### Tuning the mean nearest-neighbour distance of Ge7Sn (Cm) by pressure

To determine the pressure that gives Ge7Sn (Cm) a mean nearest-neighbour distance of 2.487 Å (within 0.001 Å), I performed calculations with GFN1-xTB in tblite 0.8.0. The available data are limited to the settings 0, 0.5, 1 and 2 GPa.

I started the search at 0.5 GPa, where the value comes out as 2.492 Å. It is known that pressure usually brings the atoms closer together. With the current value too high, this points me towards 1 GPa, where the result is 2.487 Å. With this result inside the tolerance, no further runs are needed. The search took two runs.